## Looking through crystals of space group R3 for a given band gap on the k-point mesh

This entry records a search among 14 crystals of space group R3 for a band gap on the k-point mesh of 1.3 eV, within 0.1 eV. I run PBE+U in VASP 6.6.1 for one candidate at a time. Zero stands for any gap under 0.1 eV. Below is the formation energy of each candidate, taken from earlier calculations.

| candidate | formation energy (eV/atom) |
|---|---|
| TiMnCo2O6 | -2.13 |
| V4B6O15 | -2.71 |
| Mg3Mn3B4O12 | -2.70 |
| MgCrBi2O6 | -2.05 |
| V2MnCoO6 | -2.12 |
| ScCo2BiO6 | -1.95 |
| Gd14Pb3P12 | -1.00 |
| InCo2AsO6 | -1.60 |
| VMn3O4F3 | -2.45 |
| MnZnBi2O6 | -1.71 |
| YMn2SbO6 | -2.52 |
| NaLuMn6O8 | -2.10 |
| LiYCo6O8 | -1.61 |
| ScNbCo2O6 | -2.57 |

The choice is guided by earlier results for crystals of space group R3, where a higher formation energy has mostly come with a smaller band gap on the k-point mesh.

I start with YMn2SbO6, which gives 1.9 eV. To bring the value down I go to a higher formation energy: TiMnCo2O6 at -2.13 eV/atom gives 1.3 eV. I stopped here, since this crystal fits the target of 1.3 eV.